**GaAs (zinc blende): finding the share of Ga replaced by B that gives a chosen mean nearest-neighbour distance**

I looked for the share of Ga replaced by B at which the mean nearest-neighbour distance of GaAs (zinc blende) hits 2.1648 Å (tolerance 0.0200 Å), using PET-OMat-S in UPET. Runs are only available at 0, 25, 50, 75 and 100 %.

I started at 50 % and got 2.2367 Å. Too high, but one run can't show which way to move. A second run at 75 %: 2.1740 Å. That is within the tolerance, so the search stops here.